**Selecting among cadmium-doped crystals by substitution energy**

We look for a crystal with a substitution energy of −0.36 eV, within 0.08 eV, among 10 cadmium-doped crystals. Candidates are calculated one at a time with r2SCAN, using VASP.

For each candidate, the distance to the site's neighbours has been calculated before. These values are collected in the table below.

| candidate | crystal structure | defect | mean distance to neighbours (Å) |
|---|---|---|---|
| NaBiF4 | R-3m | Cd-doped, cell of 24 atoms | 2.38 |
| In3SbAs2 | Cm | Cd-doped, cell of 24 atoms | 2.68 |
| AlPd | CsCl type | Cd-doped, cell of 32 atoms | 2.76 |
| InHgAsSe | R3m | Cd-doped, cell of 28 atoms | 2.64 |
| LaMgNi4 | F-43m | Cd-doped, cell of 24 atoms | 2.98 |
| MgIn7 | Fm-3m | Cd-doped, cell of 32 atoms | 3.32 |
| Al3InSb3As | R3m | Cd-doped, cell of 32 atoms | 2.76 |
| Al2GaInSb4 | P222 | Cd-doped, cell of 32 atoms | 3.20 |
| SiC | zinc blende | Cd-doped, cell of 54 atoms | 2.16 |
| Ga5InP6 | P3m1 | Cd-doped, cell of 36 atoms | 2.52 |

In earlier results for cadmium-doped crystals, the distance to the site's neighbours and the substitution energy mostly move in opposite directions, so that a larger distance to the site's neighbours tends to mean a lower substitution energy. The candidates are picked with this in mind. Starting with Cd-doped SiC, the calculated substitution energy is 6.08 eV. Since the value is too high, the next choice is Cd-doped Al2GaInSb4, with a larger distance to the site's neighbours of 3.20 Å. The result is −0.34 eV. That value is close enough to −0.36 eV, so this crystal is the one sought, found after two runs.